Choosing the strain along [100] under uniaxial stress for a wanted uniaxial stress of TiS3 (P2_1/m)

The uniaxial stress of TiS3 (P2_1/m) should come to 2.075 GPa, within 0.300 GPa. Runs with r2SCAN+rVV10 in the unnamed plane-wave code search for the strain along [100] under uniaxial stress that gives it. The only available settings are -2.4, -1.2, +1.2 and +2.4 %.

First run at -1.2 %: -1.442 GPa.

The value so far is too low. Since more stretching needs more tensile stress, the next run uses +1.2 %, which gives 1.209 GPa.

A straight line through the last two runs reaches the target at about +2.0 %. The nearest available setting, +2.4 %, gives 2.241 GPa.

The result is within tolerance, which ends the search after three runs.